Problem: at which strain along [010] under uniaxial stress does the mean nearest-neighbour distance of MgCd2Te2Se (Cm) reach 2.663 Å, to within 0.001 Å? This is answered by calculations with MACE-MPA-0+D3(BJ) in MACE 0.3.16. Calculations can only be run at the following settings: -1.5, 0, +1.5 and +3 %.

We start at 0 % and obtain 2.666 Å.

So far the result is too high, and stretching a crystal usually moves its atoms apart. This points to -1.5 %, where we obtain 2.663 Å. That lies within the tolerance, and the search is complete after two runs.